Matching a wanted density within crystals of space group P6_3/mmc

Candidates: 10 crystals of space group P6_3/mmc. Target density: 3.885 g/cm³, within 0.300 g/cm³. Method: PBE in VASP, one candidate at a time.

The table below gives the known mean atomic mass of each candidate.

```
candidate,mean atomic mass (u)
InCoNi,77
YCdGe,91
NbCo2,70
Ta2GaFe3,100
Sc3Cd,62
Ti3AlB2,32
ScInO3,42
MgAu3,154
LiAlO2,16
AuPbO2,109
```

The choice is guided by earlier results for crystals of space group P6_3/mmc. There, a higher mean atomic mass usually means a higher density.

1. Candidate one is AuPbO2. Result: 9.502 g/cm³.
2. The value lies above the target. A candidate with a lower mean atomic mass is needed. ScInO3, at 42 u, gives 5.214 g/cm³.
3. A straight line through the last two results puts the target at a mean atomic mass of about 21 u. Of the remaining candidates, LiAlO2 comes nearest, at 16 u. It gives 2.738 g/cm³.
4. The linear estimate calls for a mean atomic mass near 28 u. The closest remaining candidate is Ti3AlB2, with 32 u. The result is 3.829 g/cm³.

The result matches 3.885 g/cm³. This crystal is the answer.